Problem: at which biaxial strain in the (100) plane does the density of Pb2SeS (P4/mmm) reach 7.722 g/cm³, within 0.010 g/cm³? We answer this with PBE calculations in GPAW. Calculations are available only at the following settings: -0.75, 0, +0.75 and +1.5 %.

We begin at 0 % and obtain 7.656 g/cm³.

So far the result is too low. We know that stretching a crystal usually lowers its density. Following that, the next run uses -0.75 % and yields 7.728 g/cm³.

We have reached the target of 7.722 g/cm³ within the tolerance, so we stop.